### Matching a required band gap within a set of crystals that contain antimony

Target: a band gap of 2.08 eV, within 0.10 eV, among 15 crystals that contain antimony. Each candidate is calculated with PBE in Quantum ESPRESSO 7.5, one after the other. Earlier calculations give the formation energy of each candidate, listed below.

```
candidate             formation energy (eV/atom)
NaSbF4 (R-3m)                            -2.3982
AgSbSe2 (P3m1)                           -0.1112
Na2Sr6BiSbO12 (R-3)                      -2.2183
SbPO5 (C2/c)                             -1.7085
AlGa2InSb4 (P1)                          -0.1403
ScVSbP (P6_3mc)                          -0.8065
TaSbO5 (Cc)                              -2.0097
InB3Sb2P2 (Pm)                            0.1628
Na2SbH2I (Pm)                            -0.4032
CdSnSbP (R3m)                            -0.0581
Cs3SbAsCl9 (P3m1)                        -1.4241
K4VSbO6 (P3)                             -1.6949
Ni3Sb (P6_3/mmc)                         -0.1046
KHgSb (P6_3/mmc)                         -0.3669
Ga4In4Sb4AsP3 (P3m1)                     -0.1874
```

In crystals that contain antimony, the band gap is mostly smaller when the formation energy is higher, as earlier results show. The search uses this trend to pick candidates. First calculated is AlGa2InSb4. Its band gap comes out as 0.00 eV. The result lies below the target. Next is K4VSbO6, whose formation energy of -1.6949 eV/atom is lower, and the calculation gives 1.79 eV. The linear estimate from the last two results is a formation energy of about -1.9468 eV/atom. The closest remaining candidate is TaSbO5, with -2.0097 eV/atom. It gives 2.09 eV. That is within the tolerance, which ends the search with this crystal.